At which biaxial strain in the (001) plane does SnTe2 (Fd-3m) reach a strain normal to the plane of -1.6 %, within 0.4 %? We answer this with LDA calculations in the unnamed code. The available settings are -3, -1.5, +1.5 and +3 %, and runs are limited to these.

We start at -3 % and obtain 4.4 %. So far the result is too high. Given that a crystal that is stretched in a plane usually gets thinner across it, -1.5 % is the natural next step, and it gives 1.9 %. A straight line through the last two runs reaches the target at about +0.6 %. The nearest available setting is +1.5 %, which gives -1.9 %. Since this falls within the tolerance, no further run is needed.

Below is every run from this study, in chronological order.

| strain (%) | normal strain (%) |
|---|---|
| -3 | 4.4 |
| -1.5 | 1.9 |
| 1.5 | -1.9 |